NaMoS3 (cubic perovskite): adjusting the pressure to obtain a set volume per atom

This search looked for the pressure that gave NaMoS3 (cubic perovskite) a volume per atom of 19.94 Å³, within 0.05 Å³. The volume per atom was calculated with LDA, using VASP. For this question, the available settings were 0, 1.5, 3 and 6 GPa, and each run used one of these values.

The first run, at 0 GPa, gave 20.23 Å³. At this point the value was too high. From physics, pressure lowers the volume per atom. Following this, 3 GPa was run next and gave 19.65 Å³. A linear estimate from the last two runs put the target at about 1.5 GPa. The closest setting available was 1.5 GPa, and the run there gave 19.93 Å³. The result was within the tolerance, and the search ended here after three runs.